Which of the crystals of space group I4mm that contain oxygen has the wanted formation energy

Which crystal, of 9 crystals of space group I4mm that contain oxygen, reaches a formation energy of −1.4179 eV/atom, within 0.0500 eV/atom? Candidates are calculated singly with LDA in SIESTA. Earlier calculations give the mean nearest-neighbour distance of each candidate:

```
candidate  mean nearest-neighbour distance (Å)
HfTiPb2O6                                 2.07
HfWO5                                     1.86
TiSnPb2O6                                 2.07
ZrWO5                                     1.86
TiWO5                                     1.84
MgSnO2                                    2.06
SnPb3O4                                   2.25
ZnSn7O8                                   2.18
ZnSnO2                                    2.07
```

Among crystals of space group I4mm that contain oxygen, a larger mean nearest-neighbour distance has mostly gone with a higher formation energy in earlier results. The choice follows this trend.

TiSnPb2O6 comes first. Its formation energy is −2.2159 eV/atom. Too low. Next comes SnPb3O4, with a larger mean nearest-neighbour distance of 2.25 Å. Result: −1.3834 eV/atom. The result lies within the tolerance, so this is the crystal being sought.